## Setting the minimum direct gap of La2MgS4 (spinel) through the pressure

Here is the question. At which pressure does the minimum direct gap of La2MgS4 (spinel) reach 1.233 eV, within 0.005 eV? We answer it with LDA calculations in CP2K 2026.2. There are runs at 0, 1.5, 3 and 4.5 GPa. Those are the only settings we can use.

First try: 4.5 GPa. That gives 1.202 eV.

At the extreme setting used first, the computed value is too low. The remaining settings lie on a single side, and 3 GPa is taken next. It gives 1.235 eV.

That is close enough to the target. The search took two runs.